This search covered 10 crystals that contain silicon and sought a maximum zone-centre phonon frequency without LO shift of 509 cm⁻¹, within 4 cm⁻¹. Each candidate was calculated individually with Tersoff using LAMMPS 22 Jul 2025. Prior calculations supplied the bulk modulus for the candidates, which is tabulated as follows.

| candidate | structure | bulk modulus (GPa) |
|---|---|---|
| Si11Ge | C2 | 95.79 |
| SiGe11 | Cm | 77.46 |
| SiGe | P-6m2 | 86.16 |
| Si7Ge5 | Cm | 88.07 |
| Si7Ge5 | P3m1 | 88.00 |
| SiGe7 | Amm2 | 70.73 |
| Si13Ge | Cm | 96.09 |
| Si9Ge | R3m | 95.40 |
| Si11Ge | Cm | 95.80 |
| SiGe | R-3m | 86.14 |

Candidates were chosen according to earlier findings for crystals that contain silicon, in which a higher bulk modulus mostly accompanied a higher maximum zone-centre phonon frequency without LO shift.

For Si9Ge, calculated first, the maximum zone-centre phonon frequency without LO shift came out as 530 cm⁻¹.

To lower the result, we selected Si7Ge5 (P3m1), whose bulk modulus of 88.00 GPa was lower, and obtained 521 cm⁻¹.

Drawing a straight line through the last two results gave an estimated bulk modulus of about 78.13 GPa. The closest remaining candidate was SiGe11, with 77.46 GPa, which gave 421 cm⁻¹.

A straight line through the last two results placed the target at a bulk modulus of about 86.74 GPa. Of the remaining candidates, SiGe (P-6m2) came closest, with 86.16 GPa, and gave 507 cm⁻¹.

This value fell within the tolerance, so the crystal was accepted and the search was concluded.